Our target is an in-plane stress of -2.0 GPa for AlIn3N4 (Pm), within 0.4 GPa. We vary the biaxial strain in the (100) plane and calculate each setting with PET-OMat-S in UPET. The answer has to come from a fixed set of settings, because runs are possible only at -1.5, -0.75, +0.75 and +1.5 %.

Our first setting is +1.5 %. It gives 3.8 GPa. So far the result is too high. We know that more stretching needs more tensile stress. This points us to -0.75 %, and the run there gives -2.1 GPa. We are now within the tolerance, so no further run is needed. The search takes two runs in total.